Which of 9 crystals of four elements has an elastic constant C44 of 139 GPa, within 3 GPa? To answer this, PBEsol calculations in VASP 6.6.1 were run for one candidate at a time.

Earlier calculations had already given the volume per atom for every candidate. These values are shown in the table.

\begin{tabular}{lr}
\hline
candidate & volume per atom (Å³) \\
\hline
BaCaZr2O6 (Fm-3m) & 14.27 \\
Cd2HgSe2S (I-4m2) & 27.30 \\
Sc2AlGaN4 (P4/mmm) & 10.21 \\
Ti3Co3Si2Ge (P-62m) & 12.83 \\
Ba3HfSn2O9 (P-3m1) & 14.19 \\
Ba2MnTeO6 (Fm-3m) & 13.62 \\
Si3GeSn2N8 (R3m) & 10.16 \\
Sc2Al3InN6 (P31m) & 12.49 \\
LuYAl2O6 (R3) & 11.13 \\
\hline
\end{tabular}

Earlier data on crystals of four elements linked a larger volume per atom with a lower elastic constant C44 in most cases. This relation, limited to crystals of four elements, directed the search.

1. The first candidate was Cd2HgSe2S, with a calculated elastic constant C44 of 22 GPa.
2. The result lay below the target. The next candidate, Ba2MnTeO6, had a smaller volume per atom (13.62 Å³) and gave 82 GPa.
3. Too low. A smaller volume per atom was sought, and Si3GeSn2N8, at 10.16 Å³, gave 139 GPa.

The match was found here, after three runs.